Screening crystals that contain sulfur by band gap

The task: find one of 10 crystals that contain sulfur whose band gap is 2.090 eV, within 0.040 eV. We calculate candidates one by one with HSE06+D3(BJ) in VASP 6.6.1. PBE+D3(BJ) provides the relaxed structures. The calculations here start from them.

The mean atomic mass needs no new calculation. The table shows it for each candidate.

```
candidate      structure  mean atomic mass (u)
Hg3SeS2               C2                 124.1
Bi2Sb2Te2Se3S         Pm                 118.6
Sn2SeS3             P3m1                  68.8
InS                P-6m2                  73.4
SnS2           CdI2 type                  60.9
BiSbS3                Cm                  85.4
Sb4Te3Se2S            P1                 106.0
Cd3SeS2            P-3m1                  80.1
Sn3Se2S4              Cm                  71.4
Bi2TeSeS             R3m                 131.3
```

The choice follows a trend from earlier results for crystals that contain sulfur: a higher mean atomic mass mostly comes with a smaller band gap. Candidate one is Sb4Te3Se2S. The calculation gives 0.345 eV. The value falls short. We choose SnS2, whose mean atomic mass of 60.9 u is lower. The calculation yields 2.085 eV. This is the crystal we are looking for, so the search ends.